The question is at which strain along [110] under uniaxial stress the transverse strain of GeO2 (rutile) reaches -0.088 %, within 0.020 %. I answered it with PBEsol calculations in the unnamed plane-wave code. You can't pick an arbitrary value here. Runs are possible only at -2, -1, +1 and +2 %.

A first calculation at -1 % comes out at 0.110 %. The value so far is too high. Since a crystal that is stretched in one direction usually shrinks across it, the next setting to try is +2 %, and that gives -0.180 %.

A straight line through the last two runs reaches the target at about +1.0 %. The nearest available setting is +1 %, which gives -0.097 %. The result is within the tolerance around the target, which ends the search after three runs.

The table below lists every run from above in the order it was carried out.

| strain (%) | transverse strain (%) |
|---|---|
| -1 | 0.110 |
| 2 | -0.180 |
| 1 | -0.097 |